### Looking through sheets that contain zirconium to match a required ionisation energy

The task was to find which of 15 sheets that contain zirconium had an ionisation energy of 5.87 eV, within 0.08 eV. The ionisation energy was calculated with HSE06@PBE in GPAW for one candidate at a time. Before these calculations, all structures had been relaxed with PBE+D3(BJ). Earlier calculations had given the band gap for each candidate, as shown in the following table.

```
candidate	form	band gap (eV)
ZrP2H2O6	single layer	6.421
ZrSn2S6	single layer	1.888
ZrSnN2Cl2	single layer	2.623
ZrSn3S8	single layer	1.764
ZrHfSn2S8	single layer	2.224
ZrHf2Se3S3	3 layers	1.399
ZrBrN	2 layers	3.125
ZrHfSe4	2 layers	1.098
ZrHf2S6	4 layers	1.928
ZrHfO4	single layer	6.430
ZrCl2	2 layers	1.440
ZrHf3Se7S	single layer	1.312
ZrHfS4	4 layers	1.889
Zr3HfSe8	3 layers	1.054
ZrSnSe3S	single layer	1.596
```

Earlier results for sheets that contain zirconium showed that those with a larger band gap mostly had a higher ionisation energy, and this was used to guide the choice of candidates. First, ZrSnN2Cl2 was calculated, giving an ionisation energy of 7.86 eV. Because the result was too high, the search turned to a smaller band gap. Zr3HfSe8, with a band gap of 1.054 eV, gave 5.91 eV. This matched the target of 5.87 eV, and the search was stopped.